### Search for a target density among crystals that contain selenium

The aim is to find, among 10 crystals that contain selenium, a crystal whose density equals 6.3 g/cm³ to within 0.1 g/cm³. Candidates are evaluated successively by PET-OMat-S+D3(BJ) calculations with UPET.

Known values of mean atomic mass for the candidates are given below.

```
candidate,structure,mean atomic mass (u)
Sn2Se3S,P-3m1,84.40
Zr2HfSe6,R-3,92.75
Ga4Se3S,R3m,68.48
MoTeSe,R3m,100.84
Ga2InSe3,Cm,81.86
ScSb3Te3Se3,R3m,102.99
Mo2TeSeS2,P3m1,77.10
Hg4Te3Se,P3m1,158.02
W2Mo2Te3Se5,P3m1,111.44
Bi3Sb3Te3Se4S2,P1,117.00
```

For crystals that contain selenium, prior data suggest that the mean atomic mass and the density rise together: a higher mean atomic mass mostly coincides with a higher density. This relation is used to guide the search.

Calculation of the density of Hg4Te3Se, the first candidate, gives 7.8 g/cm³. The result being too high, the search proceeds to Bi3Sb3Te3Se4S2, whose mean atomic mass of 117.00 u is lower. It returns 6.8 g/cm³. A linear estimate places the target at a mean atomic mass of about 96.49 u. Among the candidates still available, Zr2HfSe6 (92.75 u) lies nearest and returns 6.3 g/cm³. This crystal is therefore the one sought, and the search ends after three runs.